# The pressure at which Ge2BiSb3Te8 (Cm) reaches a chosen lattice parameter b

At which pressure does the lattice parameter b of Ge2BiSb3Te8 (Cm) reach 4.1979 Å, within 0.0060 Å? Calculations with MACE-MPA-0 in MACE answer this. Keep in mind that the crystal can be computed at 0, 1, 2, 3 and 4 GPa only.

We start at 3 GPa. The result is 4.2276 Å.

The value so far is too high. Since pressure usually shortens the lattice parameters, the next setting to try is 4 GPa, which gives 4.1995 Å.

That result is close enough to 4.1979 Å, and the search stops after two runs.